**The formation energy of crystals of space group P321: picking a crystal that meets a target**

We are looking for a formation energy of -1.46 eV/atom, within 0.05 eV/atom, among 9 crystals of space group P321. The formation energy is calculated for one crystal at a time, with PET-OMAD-S in UPET 0.3.1.

We start from the volume per atom of the candidates, which earlier calculations provide:

```
candidate  volume per atom (Å³)
Zn3Cu5Au4                 14.00
Ta3Nb2VN6                 10.99
Rb3Sb2Cl9                 32.15
Zn3Cu7Au2                 12.92
TaNbN2                    11.27
Hf3W3C2N4                 10.94
Cs3Sb2Cl9                 32.62
K3Sb2Cl9                  32.16
TaVN2                     10.27
```

This trend holds for crystals of space group P321 in earlier results: a larger volume per atom mostly comes with a lower formation energy. It helps us decide which candidate to try. The first candidate is Ta3Nb2VN6. Its formation energy comes out as -1.29 eV/atom. Since the result exceeds the target, the next candidate has a larger volume per atom. This is Zn3Cu5Au4 (14.00 Å³), which gives -0.06 eV/atom. So Zn3Cu5Au4 did not behave as the rule of thumb predicts. The volume per atom does not tell the whole story, but we continue the search. Since the result exceeds the target, the next candidate has a larger volume per atom. This is K3Sb2Cl9 (32.16 Å³), which gives -1.39 eV/atom. That's above the target. Next is Cs3Sb2Cl9, whose volume per atom is larger at 32.62 Å³, and it gives -1.47 eV/atom. That matches the target of -1.46 eV/atom, so the search ends with this crystal.